To find the biaxial strain in the (001) plane that brings the in-plane stress of ZnHgSeS (Pmm2) to -0.72 GPa (within 0.20 GPa), I ran a series of SCAN calculations in VASP. My runs are limited to -3, -1.5, +1.5 and +3 %, with nothing in between.

My first run was at +3 %, which gives 1.90 GPa. The result so far is too high, and more stretching needs more tensile stress. That points to +1.5 %, and the run there gave 1.02 GPa. A straight line through the last two runs reaches the target at about -1.5 %. The nearest setting I can use is -1.5 %, which gives -0.75 GPa. That meets the target within the tolerance, after three runs.